Strain along [111] under uniaxial stress required for a target maximum zone-centre phonon frequency without LO shift in CoN (zinc blende)

The aim is to find the strain along [111] under uniaxial stress at which CoN (zinc blende) has a maximum zone-centre phonon frequency without LO shift of 629.32 cm⁻¹, to within 1.00 cm⁻¹. Calculations were performed with PET-OMAD-S using UPET. Calculations are available only at the following settings: -3.6, -2.4, -1.2 and 0 %.

The first run, at 0 %, gives 622.31 cm⁻¹. A value that is too low at the outermost setting leaves only one direction open. This was the outcome of the first run, and the search continued with −2.4 %, which gave 640.66 cm⁻¹.

A linear estimate from the last two results places the target near −0.9 %. The closest setting, −1.2 %, gives 628.91 cm⁻¹. As the result falls within the tolerance, the search is complete.